A screen of crystals of space group P-3m1 for a chosen volume per atom

Which of 12 crystals of space group P-3m1 has a volume per atom of 14.3 Å³, within 0.6 Å³? We calculate the volume per atom with PBE in the unnamed plane-wave code, one candidate at a time. Each candidate has a known mean atomic mass, as follows:

```
candidate  mean atomic mass (u)
Sn3Se2                   102.81
Nb2Te5                   117.69
Sc3I2                     77.73
LiAl2O3                   18.15
Rb2H3                     34.79
Ti5WN6                    42.27
B2P5                      25.21
GaSi2S2                   38.00
In7O                     102.47
Pt3I2                    167.81
TiAl3Ni2                  41.03
CaB                       25.44
```

We use a trend from earlier results. In crystals of space group P-3m1, the volume per atom is mostly larger when the mean atomic mass is higher.

The search begins with Sc3I2, which gives 25.9 Å³.

This is too high. So the next crystal should have a lower mean atomic mass. We take LiAl2O3, with mean atomic mass 18.15 u. It gives 14.6 Å³.

Result: LiAl2O3, with 14.6 Å³. That meets the target. Runs used: two runs.